Problem: for Ni3Sn (Fm-3m), which pressure brings the volume per atom to 12.69 Å³ within 0.05 Å³? Each trial is a MACE-MPA-0 calculation in MACE. The search is restricted to 0, 4, 8 and 16 GPa, since no other settings can be run.

Start at 0 GPa: the result is 13.00 Å³. Because pressure lowers the volume per atom, a result that is too high calls for 8 GPa next. It gives 12.46 Å³.

Drawing a straight line through the last two points puts the target near 4.6 GPa. We run the nearest setting, 4 GPa, and get 12.71 Å³. This lies within the tolerance, so the search ends after three runs.